Sought is a crystal among 12 films with (11-20) faces whose surface energy lies within 0.090 J/m² of 0.488 J/m². Calculations use PET-OMat-S in UPET, one candidate after another.

Earlier calculations give the following values of mean nearest-neighbour distance for the candidates.

```
candidate         crystal structure   film  mean nearest-neighbour distance (Å)
Zn2BeSeS2(11-20)               P3m1  3.7 Å                                2.174
AlGa2As3(11-20)                P3m1  4.0 Å                                2.425
WMo2C3(11-20)                 P-6m2  5.8 Å                                2.084
SiGe2Pb(11-20)                  R3m  4.2 Å                                2.491
Sn5Te4Se(11-20)                R-3m  4.4 Å                                2.922
ZnAl3C3(11-20)                  R3m  5.1 Å                                1.896
TiCrC2(11-20)                  R-3m  7.3 Å                                1.987
ZnS(11-20)                      R3m  3.8 Å                                2.268
InGaZnO4(11-20)                 R3m  8.3 Å                                1.970
CoCu2Ag(11-20)                 P3m1  3.9 Å                                2.458
AlInP2(11-20)                   R3m  6.0 Å                                2.404
BaHfBiSb(11-20)                 R3m  4.4 Å                                3.028
```

Among films with (11-20) faces, a larger mean nearest-neighbour distance has mostly gone with a lower surface energy in earlier results, so the search uses this as a guide.

Candidate one, CoCu2Ag(11-20), has a surface energy of 1.378 J/m². Above the target: a larger mean nearest-neighbour distance is needed, and Sn5Te4Se(11-20), at 2.922 Å, gives 0.140 J/m². The result lies below the target, so SiGe2Pb(11-20), whose mean nearest-neighbour distance is smaller at 2.491 Å, is tried. It gives 0.525 J/m². That matches the target of 0.488 J/m², and the search stops after three runs.